Here is a search problem. For WTeS (R3m), at which pressure does the band gap come to 0.388 eV within 0.008 eV? The runs use vdW-DF-cx in SIESTA 5.4.2. Only the settings 0, 1, 2 and 4 GPa are open to us, so we work with these.

We start at 0 GPa. The result is 0.547 eV. We began at one end of the range and got a value above the target. The search can only continue in one direction now. Trying 2 GPa gives 0.456 eV. From the last two results, a straight line suggests about 3.5 GPa. So we try 4 GPa, the nearest available setting. The result is 0.388 eV. This meets the target of 0.388 eV within the tolerance, which took three runs in all.